We want to find the biaxial strain in its plane at which WMoS4 (single layer) has a mean nearest-neighbour distance of 2.4034 Å, within 0.0007 Å. The runs are done with r2SCAN in VASP. Keep in mind that calculations are available only at -1, -0.5, 0, +0.5 and +1 %, so the answer has to be one of these settings.

The calculation at 0 % comes out at 2.4056 Å.

So far the result is too high. Recall that stretching a crystal usually moves its atoms apart. Following that, we try −0.5 % next and obtain 2.4021 Å.

Between −0.5 % and 0 % there is no further setting to try, and neither of them is within the tolerance of the target, which lies between their results. The best we can report is −0.5 %, giving 2.4021 Å. If we draw a straight line between the two results, it crosses 2.4034 Å near −0.31 %.